Using HSE06@PBE in GPAW 26.7.0, we search for the thickness of a film with (10-10) faces that gives AlP (wurtzite) a minimum direct gap of 2.693 eV, within a tolerance of 0.003 eV. The geometries come from an earlier relaxation with PBEsol. Calculations can be done at 6.7, 10, 13.4 and 16.7 Å and at no other settings.

At 13.4 Å, the first result is 2.700 eV. This lies above the target. To see which way the value moves, we run at 6.7 Å as well and get 2.937 eV. Wrong direction. Going to the other side, at 16.7 Å, we get 2.693 eV. That meets the target, so we stop after three runs.